# Searching among crystals of 5 elements for a chosen volume per atom

The aim of this search is to find which of 9 crystals of 5 elements has a volume per atom of 27.11 Å³, within 0.50 Å³. The volume per atom is calculated with PBEsol in the unnamed code for one candidate at a time. For all candidates the mean atomic mass is available in advance, as shown below.

| candidate | mean atomic mass (u) |
|---|---|
| Cd2Cu4Si2TeSe7 (Cm) | 76.0 |
| Zn2CdHg3Te3S3 (Cm) | 110.3 |
| Cs2Ag2SiGeO6 (C2) | 56.5 |
| Sr2MnAlO5F (Pmmm) | 35.6 |
| YAl6GaIn4N12 (P1) | 39.5 |
| NiCu2Ag2PdSn2 (Pm) | 93.2 |
| Sc2AlGaSiO8 (Cm) | 26.4 |
| Hf2Ti2NbC3N2 (Imm2) | 61.0 |
| Al4GaInAs2P4 (C2) | 47.2 |

Among crystals of 5 elements, earlier results show that those with a higher mean atomic mass mostly also have a larger volume per atom. This trend guided the choice of candidates.

The first candidate is Cd2Cu4Si2TeSe7, and its volume per atom comes out as 22.87 Å³. As this is below the target, the next candidate is NiCu2Ag2PdSn2, whose mean atomic mass of 93.2 u is higher. Its calculation yields 15.31 Å³. The result for NiCu2Ag2PdSn2 moved away from the target, contrary to the rule of thumb, which shows that the mean atomic mass is not the only factor. The search nevertheless continues. Since the result lies below the target, the next candidate should have a higher mean atomic mass. This is Zn2CdHg3Te3S3, with 110.3 u, and its calculation gives 27.45 Å³. This crystal is therefore the one that was sought, found after three runs.